This search aimed to find, among 12 crystals that contain sulfur, one whose density came within 0.2 g/cm³ of 4.1 g/cm³. Each candidate was calculated in turn with PBE+D4 using the unnamed code. The search made use of the mean atomic mass, known for every candidate, as listed in the following table.

| candidate | structure | mean atomic mass (u) |
|---|---|---|
| PbS | rock salt | 120 |
| PtS2 | CdI2 type | 86 |
| WS2 | P6_3/mmc | 83 |
| ZrS2 | CdI2 type | 52 |
| CdS | wurtzite | 72 |
| BeS | zinc blende | 21 |
| K2S | antifluorite | 37 |
| EuS | rock salt | 92 |
| PbS2 | R3m | 90 |
| HgS | zinc blende | 116 |
| HgS | rock salt | 116 |
| SnS | Pnma | 75 |

Previous results for crystals that contain sulfur indicated that the mean atomic mass and the density mostly rose together, with a higher mean atomic mass usually meaning a higher density. This informed the selection. The search began with K2S, which gave 1.8 g/cm³. The value fell short of the target, and CdS, whose mean atomic mass of 72 u was higher, was calculated next. It gave 4.8 g/cm³. Since the result was too high, the next candidate was chosen with a lower mean atomic mass. This was ZrS2 (52 u), which gave 3.8 g/cm³. The search ended without a match. Based on the results and the rule that guided the search, the wanted crystal should have had a mean atomic mass between 52 u and 72 u, but none of the untried candidates fell in that range. The closest result was that of ZrS2, at 3.8 g/cm³.